### Picking a crystal by its minimum direct gap among crystals of space group Fd-3m

Which of these 12 crystals of space group Fd-3m has a minimum direct gap of 4.5 eV, within 0.1 eV? We'll check them one by one, using LAK in VASP 6.6.1.

We don't have to calculate the mean atomic mass. It's already known for every candidate:

```
candidate,mean atomic mass (u)
PbS2,90.4
GeO2,34.9
ZrS2,51.8
NaTaO3,50.4
RbAlO2,36.1
Sn3N4,58.9
KTaO3,53.6
Sn2Bi2O7,69.8
TaTlO3,86.7
TiO2,26.6
LiTaO3,47.2
Si3N4,20.0
```

Here is a useful trend. Among crystals of space group Fd-3m, when the mean atomic mass is higher, the minimum direct gap is mostly smaller. Earlier results show this. We follow it.

For NaTaO3, the minimum direct gap is 3.4 eV. That's our starting point. The value is too low, so we move to a lower mean atomic mass. We take GeO2 (34.9 u) and get 3.8 eV. Too low. So next we want a lower mean atomic mass. That's TiO2, at 26.6 u. It gives 3.9 eV. Below target. Next is Si3N4, whose mean atomic mass is lower, at 20.0 u. We get 4.5 eV. So this is the crystal we were looking for.